This memo describes a search for the share of O replaced by Se at which MgO (rock salt) has a median optical transition energy of 7.132 eV, within 0.200 eV. Each run is a calculation with LAK in VASP. Only the settings 0, 25, 75 and 100 % can be used for the calculations.

We start at 0 %, which gives 12.811 eV.

The starting setting sat at the edge of what is available, and the value it produced is too high. That leaves only settings on one side. Running 25 % next gives 9.287 eV.

The result moved toward the target but did not reach it. Continuing in the same direction, the run at 75 % gives 7.191 eV.

This is within the tolerance, so the search ends here after three runs.

The following table gives each run in turn, in the same order as the calculations were done.

| share replaced (%) | median optical transition energy (eV) |
|---|---|
| 0 | 12.811 |
| 25 | 9.287 |
| 75 | 7.191 |